Among 10 crystals that contain boron, we looked for a crystal whose volume per atom came to 15.36 Å³, to within 0.40 Å³, running PET-MAD-S 1.6 in UPET 0.3.1 for one candidate at a time. For every candidate the mean atomic mass was on hand from the start, listed in the table below.

```
candidate,mean atomic mass (u)
B4PN3 (P3m1),15
YRuB (P-62m),67
B3SbAsN (P3m1),41
Al2InB3N6 (Cm),24
AlB4As5 (R3m),44
InBP2 (P-4m2),47
Li3AuB4C4 (P2/m),26
Ga2B3Sb2N3 (Cm),46
YAl4BN6 (P3m1),24
Al2InBAs4 (R3m),60
```

Earlier work on crystals that contain boron had shown that a higher mean atomic mass mostly meant a larger volume per atom, so we chose accordingly.

First up was Li3AuB4C4. Its volume per atom was 8.75 Å³.

The value was too low. Next came InBP2, a crystal with a higher mean atomic mass (47 u), and it gave 17.81 Å³.

The linear estimate from the last two results gave a mean atomic mass of about 41 u for the target. Nearest among the rest was B3SbAsN, at 41 u, with a result of 12.68 Å³.

Going by a straight line through the two latest results, we wanted a mean atomic mass near 44 u. That pointed to AlB4As5, with 44 u, which gave 15.35 Å³.

That result met the target, and we were done after four runs.